At which thickness of a film with (101) faces does the electron affinity of TiO2 (I4_1/amd) reach 4.85 eV, within 0.02 eV? Calculations with PBEsol in the unnamed plane-wave code answer this. We can run at 3.5, 7, 10.5 and 14 Å. No other settings are possible.

The first run, at 14 Å, gives 5.08 eV.

The first run at an extreme setting gave a value that was too high. This leaves settings on one side only. We therefore try 7 Å. The result is 4.85 eV.

This falls within the tolerance of the target value, 4.85 eV. The search ends after two runs.